This section determines, by PBEsol calculations in Quantum ESPRESSO 7.5, the biaxial strain in the (0001) plane that brings the density of In2Ni3Cu (P-6m2) to 8.493 g/cm³ within 0.010 g/cm³. The set of permitted settings is restricted to -1, -0.5, 0, +0.5 and +1 %.

The first run, at 0 %, gives 8.451 g/cm³. The current result is too low, and stretching a crystal usually lowers its density. The search therefore moves to -0.5 %. Result: 8.499 g/cm³. With this result the target of 8.493 g/cm³ is reached within the tolerance, and the search stops. By interpolation, the setting for exactly 8.493 g/cm³ is about -0.437 %.